### Control of band gap in TiSi2O6 (C2) by biaxial strain in the (001) plane

This memo describes a search for the biaxial strain in the (001) plane at which TiSi2O6 (C2) has a band gap of 4.119 eV, with a tolerance of 0.004 eV. The calculations use PW91 in VASP 6.6.1. Structural relaxation was carried out in advance with PBE, not with the method used for the values reported here. Calculations are available only at the following settings: -1.5, -0.75, 0, +0.75 and +1.5 %.

A first calculation at 0 % yields 4.096 eV.
Since the result falls short of the target and the direction is not yet known, a further run is made at -0.75 %, giving 4.119 eV.
This is within the tolerance of the target, and the search ends.